**Searching crystals of space group I4/mmm for a target density of states near the Fermi level**

Using PW91 in FLEUR MaX-R8.1, we calculate the density of states near the Fermi level of 9 crystals of space group I4/mmm one at a time until one lies within 0.1 states/eV per atom of 0.9 states/eV per atom. These calculations start from structures relaxed with r2SCAN.

For guidance we use the mean atomic mass, which is known for all candidates:

\begin{tabular}{lr}
\hline
candidate & mean atomic mass (u) \\
\hline
NbRu2 & 98.3 \\
ZrH2 & 31.1 \\
Ru2W & 128.7 \\
ZrV2N3 & 39.2 \\
ZrF2 & 43.1 \\
TiGe2 & 64.4 \\
Al2Cu & 39.2 \\
Ru2Mo & 99.4 \\
ZrW2N3 & 83.5 \\
\hline
\end{tabular}

The search is guided by earlier results for crystals of space group I4/mmm: where the mean atomic mass is higher, the density of states near the Fermi level is mostly higher too.

The search begins with Al2Cu, which gives 0.3 states/eV per atom. This is too low, so the next candidate has a higher mean atomic mass: Ru2Mo, with 99.4 u. It gives 1.3 states/eV per atom. A straight line through the last two results puts the target at a mean atomic mass of about 75.3 u. Of those left, ZrW2N3 comes nearest (83.5 u), and it gives 0.5 states/eV per atom. Drawing a straight line through the last two results gives a mean atomic mass of about 91.5 u for the target. Next, then, is NbRu2 (98.3 u), with 0.8 states/eV per atom. The search ends with this crystal, which meets the target after four runs.